# Search among crystals of three elements for a target transverse speed of sound

We require a crystal, from 11 crystals of three elements, whose transverse speed of sound is 2.02 km/s (tolerance 0.10 km/s). Each candidate is calculated in turn with VASP at the PBE level.

Earlier calculations give the following values of volume per atom for the candidates.

\begin{tabular}{lr}
\hline
candidate & volume per atom (Å³) \\
\hline
FeNi2Pt (Pmmm) & 12.5 \\
Ta2W2Mo (I4mm) & 16.8 \\
Hf2CdAg (P4mm) & 20.9 \\
ZrTaGe2 (Pmmm) & 18.1 \\
Ta2VB6 (R-3m) & 8.9 \\
ZnHg2Te3 (Imm2) & 34.2 \\
GaIn3Sb4 (P-43m) & 34.8 \\
Zr4CN3 (Pm-3m) & 12.4 \\
HfCrN2 (P4/mmm) & 10.6 \\
KMgSb (P4/nmm) & 32.6 \\
Ga3SbAs2 (I-4m2) & 25.8 \\
\hline
\end{tabular}

For crystals of three elements, previous results indicate that the transverse speed of sound is mostly lower where the volume per atom is larger. The choice of the next candidate follows this trend. The first candidate is ZrTaGe2, with a transverse speed of sound of 2.49 km/s. Since the value is too high, the search moves to a larger volume per atom and takes Hf2CdAg (20.9 Å³), which yields 1.97 km/s. That identifies the crystal sought. The search is complete after two runs.